Among 13 crystals that contain carbon, one with a bulk modulus of 49.7 GPa ± 9.0 GPa is to be found. PET-OMat-S calculations in UPET are made for one candidate at a time.

For reference, formation energy is listed below for all candidates, taken from calculations made earlier.

| candidate | structure | formation energy (eV/atom) |
|---|---|---|
| Zr2VCN2 | P3m1 | -1.2822 |
| Ta3Nb2WC6 | P-62m | -0.2026 |
| SnPb3C2 | C222_1 | 1.1863 |
| HfSiC2 | P-4m2 | -0.0234 |
| TaNbCN | Pmma | -0.8157 |
| Nb6CN2 | P-31m | -0.7420 |
| HfSi3C4 | P3m1 | -0.1104 |
| In2TeC | R3m | 0.4695 |
| HfSi2C3 | P3m1 | -0.0697 |
| TaNbWC3 | P-62m | -0.0547 |
| Fe3RuC4 | R3 | 0.5331 |
| ZrTiC2 | P6_3mc | -0.3577 |
| HfTi2C2N | I4mm | -1.1938 |

Previous calculations on crystals that contain carbon mostly show a lower bulk modulus for those with a higher formation energy. The search was guided accordingly.

For Nb6CN2, the first candidate, a bulk modulus of 232.0 GPa is calculated. The value lies above the target, and a candidate with a higher formation energy is taken: Fe3RuC4 (0.5331 eV/atom), which gives 200.2 GPa. Too high a value is found, so the search moves to a higher formation energy. For SnPb3C2, with 1.1863 eV/atom, 53.6 GPa is obtained. This crystal matches the target of 49.7 GPa within the tolerance and is taken as the result of the search.